Sheets that contain tin and their minimum direct gaps: finding the one we needed

Here the task was to find, among 14 sheets that contain tin, a crystal with a minimum direct gap of 4.2 eV (tolerance 0.1 eV). We worked through them one by one with r2SCAN+D3(BJ) calculations in the unnamed code. Here is the mean nearest-neighbour distance for each candidate, as known from earlier calculations.

```
candidate	form	mean nearest-neighbour distance (Å)
BaSnF4	2 layers	2.317
Ga2SnI6	single layer	2.630
Sn3TeSe8	single layer	2.723
Nb2Sn3S10	single layer	2.469
Sn2O3	2 layers	2.071
HfSn3S8	2 layers	2.563
SnS2	3 layers	2.570
Pt2Sn3S10	2 layers	2.466
GeSn2Se5S	2 layers	2.587
FeSn2C6N6	single layer	1.343
Sn2AsPCl2	single layer	2.403
Sn3Se5S	single layer	2.664
MgSn5O6	single layer	2.122
Sn4Se7S	single layer	2.674
```

Among sheets that contain tin, earlier results showed a larger mean nearest-neighbour distance mostly going with a smaller minimum direct gap, and that guided which candidate we picked.

1. We picked MgSn5O6 to start with, and it came out at 3.1 eV.
2. With the result below the target, we chose Sn2O3, which had a smaller mean nearest-neighbour distance at 2.071 Å, and got 2.4 eV.
3. For Sn2O3 the value went the wrong way, which showed that mean nearest-neighbour distance did not tell the whole story. The search continued. With the result below the target, we chose FeSn2C6N6, which had a smaller mean nearest-neighbour distance at 1.343 Å, and got 4.2 eV.

So this was the crystal we had been looking for.